# TaCoIrRu (Pmmm): adjusting strain along [100] under uniaxial stress to reach a set transverse strain

To find the strain along [100] under uniaxial stress at which the transverse strain of TaCoIrRu (Pmmm) comes to 0.29 % within 0.06 %, we ran PET-OMat-S calculations in UPET. The possible settings were -1.6, -0.8, +0.8 and +1.6 %, and runs were restricted to these.

The search began at -1.6 %. The result was 0.63 %. Because a crystal that is stretched in one direction usually shrinks across it and the last result was too high, the next setting followed directly: -0.8 %. Its run gave 0.31 %. This was close enough to 0.29 %, which ended the search after two runs.